## Finding a set maximum gap near the Fermi level among aluminium-doped crystals that contain oxygen

The question is which of 12 aluminium-doped crystals that contain oxygen reaches a maximum gap near the Fermi level of 2.21 eV, within 0.10 eV. Each candidate is calculated in turn, with r2SCAN in VASP 6.6.1. Earlier calculations give the change in volume per atom of each candidate. The table lists them.

| candidate | crystal structure | defect | change in volume (%) |
|---|---|---|---|
| SiCO4 | P2_1 | Al-doped, cell of 24 atoms | 14.7 |
| Mg3ZnO4 | Pm-3m | Al-doped, cell of 32 atoms | 0.8 |
| Mg4ZnO5 | C2/m | Al-doped, cell of 30 atoms | 1.4 |
| SnO2 | P4_2/mnm | Al-doped, cell of 24 atoms | -2.8 |
| CdO | wurtzite | Al-doped, −1% biaxial strain in the (0001) plane, cell of 36 atoms | -2.0 |
| Ba2ZnGe2O7 | P-42_1m | Al-doped, cell of 24 atoms | -0.5 |
| Cr2CdO4 | spinel | Al-doped, cell of 28 atoms | -2.7 |
| SiGeN2O | Cm | Al-doped, cell of 35 atoms | 1.9 |
| Mg2Zn3O5 | Imm2 | Al-doped, cell of 30 atoms | 0.1 |
| LiTaO3 | R3c | Al-doped, cell of 40 atoms | -1.2 |
| MgZn3O4 | P3m1 | Al-doped, cell of 32 atoms | -0.1 |
| MgZnO2 | R-3m | Al-doped, cell of 32 atoms | 0.8 |

Guide for the search: in earlier results for aluminium-doped crystals that contain oxygen, the maximum gap near the Fermi level is mostly larger where the change in volume per atom is larger. The search starts with Al-doped Mg3ZnO4. Result: 2.70 eV. Too high. So the next candidate has a smaller change in volume per atom. This is Al-doped Ba2ZnGe2O7, at -0.5 %. Result: 3.60 eV. Al-doped Ba2ZnGe2O7 moved the value away from the target, against the rule of thumb. The change in volume per atom alone does not decide the result. The search continues. Since the value is too high, the next candidate should have a smaller change in volume per atom. We choose Al-doped SnO2 (-2.8 %), which gives 2.15 eV. This crystal is the one sought. The search ends.